**Finding the biaxial strain in the (0001) plane that gives V2CO (R-3m) a chosen mean nearest-neighbour distance**

At which biaxial strain in the (0001) plane does the mean nearest-neighbour distance of V2CO (R-3m) reach 2.058 Å? We allow a tolerance of 0.002 Å and find the answer with PBE calculations in SIESTA 5.4.2. Before we look for an answer, keep in mind that calculations can only be run at a fixed set of settings, namely -4.5, -3, -1.5 and 0 %.

Our first calculation is at −4.5 %, and the result is 2.022 Å. Let us use what we know from physics. The current value is too low, and stretching a crystal usually moves its atoms apart. That points us toward −3 %, and the calculation gives 2.033 Å. If we draw a straight line through the last two results, it meets the target at roughly +0.4 %. We take the closest available setting, 0 %, and get 2.058 Å. This is within the tolerance, so we stop. In total the search needed three runs.